# Which pressure gives Si3GeSnC3 (P3m1) the wanted lattice parameter c

At which pressure does the lattice parameter c of Si3GeSnC3 (P3m1) come to 11.3419 Å, within 0.0100 Å? This was answered with GFN1-xTB calculations in tblite. Runs were possible only at 0, 3, 6, 9 and 12 GPa.

The search started at 3 GPa, which gave 11.3907 Å.

It is known that pressure usually shortens the lattice parameters. Because the current value was too high, 6 GPa was chosen next. It gave 11.3370 Å.

As this lay within the tolerance, the search stopped here, having used two runs.

By interpolation, the exact target of 11.3419 Å lay at about 5.73 GPa.